### The minimum direct gap of AlP (zinc blende) and the biaxial strain in the (111) plane that delivers it

Calculations with WC, run in Elk, are used to find the biaxial strain in the (111) plane that brings the minimum direct gap of AlP (zinc blende) to 3.04 eV, allowing 0.01 eV either way. The structures used here come from an earlier relaxation with PBE, a different method from the one used for the values. Any answer has to come from a short list, since runs are available at -1.6, -0.8, 0, +0.8 and +1.6 % and nowhere in between.

The opening run is made at 0 % and returns 2.97 eV.
So far the value is too low, and with a single run there is no telling which direction helps. At -0.8 %, the second run gives 3.02 eV.
Since the last step helped but did not reach the target, the following run is further along, at -1.6 %, with a result of 3.04 eV.
This falls within the tolerance of the target, and the search ends after three runs.

For reference, all the runs are gathered in the table that follows, in the order they were made.

| strain (%) | minimum direct gap (eV) |
|---|---|
| 0 | 2.97 |
| -0.8 | 3.02 |
| -1.6 | 3.04 |